Finding the biaxial strain in the (001) plane that gives In6AsP5 (C222) a chosen density

In this part I wanted to find out at which biaxial strain in the (001) plane the density of In6AsP5 (C222) reaches 4.851 g/cm³, within 0.006 g/cm³. To answer this I ran calculations with r2SCAN in the unnamed plane-wave code. Runs were possible only at -2.4, -1.6, -0.8 and 0 %, so I had to choose from these values.

At -1.6 %, where I began, the value came out as 4.927 g/cm³. The value so far was too high. Since stretching a crystal usually lowers its density, I moved to -0.8 %, which gave 4.889 g/cm³. I drew a straight line through my last two results, which crosses the target near 0.00 %. The nearest setting available was 0 %, giving 4.853 g/cm³. The result is within the tolerance, which ended the search after three runs.